### Electron affinity of ThSiO4 (I4_1/amd) as a function of thickness of a film with (110) faces

At which thickness of a film with (110) faces does the electron affinity of ThSiO4 (I4_1/amd) come to 2.23 eV, within a tolerance of 0.02 eV? This is established through calculations with HSE06 using VASP. Prior to these calculations, the structures were relaxed with r2SCAN. For this purpose, computations are limited to the values 5, 7.6, 10.1 and 12.6 Å.

The first run, at 7.6 Å, gives 2.38 eV. This value is too high, and a single run does not indicate in which direction to proceed. A second run is therefore made at 12.6 Å, giving 2.22 eV. The result is therefore close enough to the target of 2.23 eV, and the search ends after two runs.